Calculations with PBEsol in the unnamed plane-wave code are used to find out at which strain along [001] under uniaxial stress the maximum zone-centre phonon frequency without LO shift of BP (zinc blende) equals 819.10 cm⁻¹, within 0.60 cm⁻¹. Only the following settings are available for runs: -2.4, -1.6, -0.8 and 0 %.

We begin at 0 % and obtain 810.87 cm⁻¹. An initial calculation at the limit of the range gave a value below the target. Only settings in one direction are therefore left, and -0.8 % follows with 815.37 cm⁻¹. Drawing a straight line through the last two results, we expect the target near -1.46 %. We run at -1.6 %, the closest setting available, and obtain 819.21 cm⁻¹. Since this is within the tolerance, the search is finished after three runs.